The question here is at which share of N replaced by O the lattice parameter a of AlB2PN2 (Cm) reaches 10.83 Å, within 0.01 Å. We answer it with r2SCAN+rVV10 calculations in the unnamed plane-wave code. Only the settings 0, 5, 8.33 and 12.5 % can be computed, and the search is restricted to these values.

The first run, at 12.5 %, gives 10.80 Å.

Since the first run, at the very edge of the range, fell short of the target, the search could only move one way. The run at 5 % followed and returned 10.86 Å.

A straight line through the last two runs reaches the target at about 8.8 %. The nearest available setting is 8.33 %, which gives 10.83 Å.

That is close enough to the target of 10.83 Å, and the search stops after three runs.

The following table gathers the runs described so far, in the sequence in which they were made.

| share replaced (%) | a (Å) |
|---|---|
| 12.5 | 10.80 |
| 5 | 10.86 |
| 8.33 | 10.83 |